# Selecting a crystal from crystals that contain hydrogen by its effective hole mass

The aim is to find which of 15 crystals that contain hydrogen has an effective hole mass of 1.22 mₑ, within 0.08 mₑ. The effective hole mass is calculated for one candidate at a time, with PBE+D3(BJ) in GPAW 26.7.0. For each candidate, the band gap is available from earlier calculations. The table that follows gives these values.

| candidate | band gap (eV) |
|---|---|
| K2CdH2Br2 (P4/mmm) | 0.400 |
| LuAgH2F2 (R3m) | 1.964 |
| TiSb2H2O6 (P-3m1) | 2.365 |
| LuCuH2F2 (R3m) | 1.300 |
| Na2CaH2Cl2 (P4/mmm) | 2.651 |
| CdH2O2 (P-3m1) | 1.689 |
| K2CaH2Cl2 (P4/mmm) | 3.501 |
| CdPtH6 (R-3m) | 2.829 |
| K2ZnH2Br2 (P4/mmm) | 0.807 |
| AgAsH4O4 (P2/m) | 0.981 |
| ScHS2 (Cmc2_1) | 1.104 |
| ZrSb2H2O6 (P-3m1) | 3.124 |
| Cs3HI2 (P4/mmm) | 3.016 |
| Na3HI2 (P4/mmm) | 3.735 |
| Rb3HI2 (P4/mmm) | 3.226 |

The choice of candidates rests on earlier results for crystals that contain hydrogen. In these, the effective hole mass is mostly larger where the band gap is larger.

The first candidate, Cs3HI2, gives 2.19 mₑ.

The result is above the target. The next candidate, CdH2O2, has a smaller band gap of 1.689 eV and gives 1.17 mₑ.

The result meets the target of 1.22 mₑ within the tolerance. This crystal is the one sought, and the search ends after two runs.